**Finding the share of Sn replaced by In at which Ag7Au2Sn3 (Amm2) reaches a target formation energy**

The question is at which share of Sn replaced by In the formation energy of Ag7Au2Sn3 (Amm2) reaches 0.0566 eV/atom, within 0.0060 eV/atom. We answer it with PET-MAD-S 1.6 calculations in UPET. Any run has to use one of 0, 33.3, 66.7 and 100 %. Settings in between are not available.

At 33.3 % the result is 0.0721 eV/atom. This is above the target, and one run is not enough to know which way to move. At 0 % the result is 0.0993 eV/atom.

Drawing a line through the last two points puts the target near 52 %. We take 66.7 %, the closest option, and get 0.0397 eV/atom. The two neighbouring settings 33.3 % and 66.7 % give results on either side of 0.0566 eV/atom, and both are outside the tolerance. 33.3 % is the nearer of the two, with 0.0721 eV/atom. If we connect the two results with a straight line, it meets 0.0566 eV/atom at about 49 %.